Calculations with PBE in Quantum ESPRESSO were made to find at which biaxial strain in the (001) plane the volume per atom of GaIn3N4 (Pm) would come to 15.217 Å³, with a tolerance of 0.040 Å³. No settings other than -2, -1, 0, +1 and +2 % could be used for the runs.

The first run, at 0 %, gave 14.853 Å³. The value obtained so far was too low. Since stretching a crystal usually gives it more volume, the next run used +1 %, which gave 15.034 Å³. A straight line through the two most recent runs met the target at roughly +2.0 %. Since +2 % was the nearest available setting, it was taken next. It gave 15.219 Å³. The result was therefore close enough to the target of 15.217 Å³, and no further runs were made.